Calculations with r2SCAN in the unnamed code were used to determine the biaxial strain in the (0001) plane at which SiC (P3m1) attains a density of 3.25 g/cm³, within 0.01 g/cm³. Within this study, runs can be made at -2.4, -1.2, 0, +1.2 and +2.4 % and at no other setting.

At 0 %, the initial calculation yields 3.22 g/cm³. At this stage the result was too low. It is known that stretching a crystal usually lowers its density, so −1.2 % was chosen next, giving 3.29 g/cm³. The search ended without a match. Although the target of 3.25 g/cm³ falls between the results for −1.2 % and 0 %, which are adjacent settings, both lie outside the tolerance. Of the two, 0 % comes closest (3.22 g/cm³). A straight line between them reaches the target at roughly −0.5 %.